HSE06 calculations in VASP 6.6.1, one candidate at a time, seek a band gap of 1.2 eV (within 0.2 eV) among 16 crystals of three elements. Before these calculations, each structure was relaxed with PBEsol. Known mean atomic mass of the candidates:

\begin{tabular}{lrr}
\hline
candidate & structure & mean atomic mass (u) \\
\hline
B4AsP3 & I-42m & 26 \\
PdAsSe & P2\_13 & 87 \\
Sc3TaO7 & C222\_1 & 39 \\
Zn3P2O8 & P2\_1/c & 30 \\
TiGeO3 & cubic perovskite & 34 \\
PtSeS & P2\_1/c & 102 \\
ZrCdO3 & R32 & 50 \\
InAlSb2 & Ima2 & 96 \\
In2HgS4 & spinel & 80 \\
LuNbO4 & I4\_1/amd & 55 \\
CdSn4Se5 & I4/m & 98 \\
PbClF & P4/nmm & 87 \\
Si5Ge6Sn & C2 & 58 \\
LiNbCl6 & R-3 & 39 \\
BeGeBi2 & P3m1 & 125 \\
ZnSnN2 & P3m1 & 53 \\
\hline
\end{tabular}

Among crystals of three elements, those with a higher mean atomic mass have mostly had a smaller band gap in earlier results, and the choice of candidates follows this.

First candidate: Zn3P2O8, giving 5.6 eV. Too high. Next is CdSn4Se5, whose mean atomic mass is higher at 98 u, giving 0.3 eV. To bring the value up, PbClF with a lower mean atomic mass (87 u) is calculated next: 4.5 eV. The last two results, joined by a straight line, reach the target at a mean atomic mass of about 96 u. Of the remaining crystals, InAlSb2 with 96 u is closest. It gives 1.3 eV. The result is within the tolerance, and this crystal is the one sought.